### Target maximum zone-centre vibration frequency for LiCl (rock salt): search over share of Cl replaced by H

The share of Cl replaced by H is sought at which LiCl (rock salt) has a maximum zone-centre vibration frequency of 753.0 cm⁻¹, to within 40.0 cm⁻¹. The maximum zone-centre vibration frequency is calculated with PBEsol using VASP 6.6.1. Runs can be performed at 0, 25, 50, 75 and 100 %, and at no other setting.

The first run, at 0 %, gives 247.6 cm⁻¹. The first run used the extreme setting at one end of the available range, and its value was already too low. Only settings on one side of it could therefore raise the value, and the next run used 25 %, which gave 529.4 cm⁻¹. A straight line through the last two runs reaches the target at about 45 %. The nearest available setting is 50 %, which gives 642.5 cm⁻¹. From a straight line through the two latest runs, the target lies at about 74 %. The nearest setting available is 75 %. It gives 768.6 cm⁻¹. This lies within the tolerance of the target value, and the search ends here.